At which biaxial strain in the (10-10) plane does the minimum direct gap of AlGa2N3 (P3m1) reach 1.78 eV, within 0.02 eV? I ran PBE calculations in VASP 6.6.1 to find out. The settings we could run are -1.2, 0, +1.2 and +2.4 %. Nothing in between was computed.

The first calculation, at 0 %, gives 2.19 eV. Above target. To see which way to go, the next run is at −1.2 %, with 2.26 eV. That step went the wrong way. Trying +1.2 % on the other side gives 1.99 eV. A straight line through the last two runs reaches the target at about +3.1 %. The nearest available setting is +2.4 %, which gives 1.78 eV. Close enough to the target of 1.78 eV. Done after four runs.

All runs described above are collected in the table below, in run order.

| strain (%) | minimum direct gap (eV) |
|---|---|
| 0 | 2.19 |
| −1.2 | 2.26 |
| 1.2 | 1.99 |
| 2.4 | 1.78 |